The question for Rh (fcc) is at which share of Rh replaced by Ag its bulk modulus reaches 297.2 GPa, within 9.0 GPa. I am answering it with PBEsol calculations in VASP 6.6.1. I have set up calculations at 0, 25, 75 and 100 % only. Settings between these values are not possible.

I started at 25 %, which gives 236.3 GPa. That is too low, but from one run I cannot yet say which way the setting should change. A second run at 0 % gives 297.2 GPa. This meets the target within the tolerance, so I concluded the search after two runs.